This search asks which thickness of a film with (100) faces gives BaAl4 (I4/mmm) a work function of 3.652 eV, to within 0.008 eV. Each step is an r2SCAN calculation in GPAW 26.7.0. All calculations start from crystal structures that PBE has already relaxed. Only the settings 6.9, 9.1, 11.4 and 13.7 Å are available for calculation.

The search opens at 11.4 Å with a result of 3.513 eV.

We are below the target but cannot yet tell which way to move, so the next run uses 13.7 Å and returns 3.487 eV.

The result moved away from the target, so we go the other way, to 9.1 Å, which returns 3.518 eV.

The change moved the result toward the target but not all the way. A run at 6.9 Å gives 3.654 eV.

The value falls inside the tolerance around the target, which ends the search after four runs.

The table that follows brings the runs together in the order in which we performed them.

| thickness (Å) | work function (eV) |
|---|---|
| 11.4 | 3.513 |
| 13.7 | 3.487 |
| 9.1 | 3.518 |
| 6.9 | 3.654 |